Finding a target Debye temperature among crystals of space group P-4m2 that contain tungsten

The task is to find, among 11 crystals of space group P-4m2 that contain tungsten, one with a Debye temperature of 331 K, to within 9 K. Each candidate is calculated separately with PET-OMat-S in UPET. Values of the volume per atom for all candidates, known from earlier calculations, are given here.

```
candidate,volume per atom (Å³)
Li12WMoN8,9.96
TiV3W8,16.95
Zr3WO8,11.23
Zr2HfWO8,11.15
TaW7,16.66
ZrHf2WO8,11.08
RuW7,16.17
WSnS4,21.33
Pt2WMo5,15.72
Hf3WO8,11.01
Co4Ni3W,11.36
```

Earlier data on crystals of space group P-4m2 that contain tungsten show a tendency that helps here. Those with a larger volume per atom mostly have a lower Debye temperature, and the next candidate is chosen accordingly. For TiV3W8, the first candidate, the calculated Debye temperature is 301 K. Because this is too low, we try RuW7, which has a smaller volume per atom (16.17 Å³), and obtain 326 K. This is close enough to 331 K, so this crystal is the answer to the search.